### Looking for the right shear modulus among crystals of space group C2/m

Here we search for a shear modulus of 93.35 GPa, within 5.00 GPa, among 11 crystals of space group C2/m. Candidates are calculated one at a time with PET-OMAD-S in UPET. The following table shows the mean nearest-neighbour distance for all candidates, known from earlier calculations.

```
candidate    mean nearest-neighbour distance (Å)
Y2Sc2AlN5                                  2.182
Ge4TeSe2S                                  2.760
Y2Sc5N7                                    2.245
SnPb3Te2Se2                                3.065
Ti3Mo4                                     2.647
ZnIn                                       2.852
WMo6                                       2.711
VW3Si6Ge2                                  2.587
CaMg2C3N6                                  1.492
NbWSi4                                     2.629
CsYAl8                                     2.760
```

Earlier results for crystals of space group C2/m show that those with a larger mean nearest-neighbour distance mostly have a lower shear modulus. We use this to guide the choice.

First we calculate Ge4TeSe2S and obtain 33.12 GPa. We need a higher result, which points to a smaller mean nearest-neighbour distance. Y2Sc5N7, with 2.245 Å, gives 145.21 GPa. From a linear estimate based on the last two runs, the target should lie at a mean nearest-neighbour distance near 2.483 Å. The closest candidate left is VW3Si6Ge2, with 2.587 Å. Its result is 155.05 GPa. VW3Si6Ge2 does not follow the rule of thumb and moves us away from the target. The mean nearest-neighbour distance is only a rough guide, so we carry on. We need a lower result, which points to a larger mean nearest-neighbour distance. WMo6, with 2.711 Å, gives 96.27 GPa. This is within the tolerance, so this crystal is the one we were looking for.